Finding a crystal with a chosen Debye temperature among crystals that contain aluminium

Among 12 crystals that contain aluminium, one with a Debye temperature of 432.75 K, within 20.00 K, is to be found. Candidates are calculated one by one with PET-MAD-S 1.6 in UPET. From earlier calculations we already know the volume per atom of every candidate. These values are collected in the following table.

\begin{tabular}{lrr}
\hline
candidate & structure & volume per atom (Å³) \\
\hline
Hf6Al2CN & C2/m & 16.91 \\
AlGaInSb3 & I4mm & 26.92 \\
AlPt7 & Fm-3m & 15.08 \\
AlB2P3 & I-4m2 & 14.25 \\
AlGa4As2P3 & R3m & 21.30 \\
Al2In4As3N3 & Cm & 19.29 \\
Al2In8SbAs3P6 & Pm & 26.24 \\
AlGa5As2N4 & P3m1 & 14.53 \\
TiAlIrW & F-43m & 14.88 \\
V2Al & I4/mmm & 14.07 \\
AlN & zinc blende & 10.44 \\
AlIn2Sb2N & C2/m & 24.66 \\
\hline
\end{tabular}

For crystals that contain aluminium, earlier results suggest that the Debye temperature tends to be lower when the volume per atom is larger. We let this guide the search.

1. Starting with AlB2P3, we find a Debye temperature of 799.47 K.
2. Since the value is too high, we look for a larger volume per atom. AlGa4As2P3, at 21.30 Å³, gives 386.28 K.
3. The linear estimate from the last two results is a volume per atom of about 20.51 Å³. We take Al2In4As3N3, whose volume per atom of 19.29 Å³ is nearest, and obtain 321.81 K.
4. Here the guide fails, since Al2In4As3N3 moved away from the target. The volume per atom is only part of the story, so we keep searching. Since the value is too low, we look for a smaller volume per atom. Hf6Al2CN, at 16.91 Å³, gives 364.31 K.
5. Since the value is too low, we look for a smaller volume per atom. AlPt7, at 15.08 Å³, gives 250.92 K.
6. The value for AlPt7 is further from the target than before. This shows that the volume per atom alone does not fix the result, and the search continues. We are below the target, so we move to AlGa5As2N4, with a smaller volume per atom of 14.53 Å³. Its result is 442.97 K.

We have found the crystal we were looking for, which ends the search.